A target band gap among crystals that contain antimony

The aim is to find, among 9 crystals that contain antimony, one with a band gap of 1.284 eV to within 0.050 eV. Each candidate was calculated in turn with B3LYP in PySCF. The geometries used here come from an earlier relaxation with PBEsol.

The mean atomic mass is already known for each candidate:

| candidate | structure | mean atomic mass (u) |
|---|---|---|
| Ga3SbAsP | P3m1 | 72.80 |
| SnSb2Te4 | I-4m2 | 124.66 |
| AlGa2Sb3 | P3m1 | 88.62 |
| AlIn3Sb4 | I-42m | 107.31 |
| PbSb2Te4 | I-4m2 | 137.30 |
| LiSbS2 | P-3m1 | 48.21 |
| AlGaIn2Sb4 | P-42m | 101.67 |
| GaAlSb2 | P3m1 | 85.06 |
| Bi3Sb | R3m | 187.17 |

For crystals that contain antimony, earlier results show that a higher mean atomic mass mostly goes with a smaller band gap. The choice of candidate follows this.

The search starts with LiSbS2, giving 2.121 eV. That is too high, so next is a crystal with a higher mean atomic mass: AlGa2Sb3, at 88.62 u. It gives 1.306 eV. This crystal matches the target of 1.284 eV, and the search stops.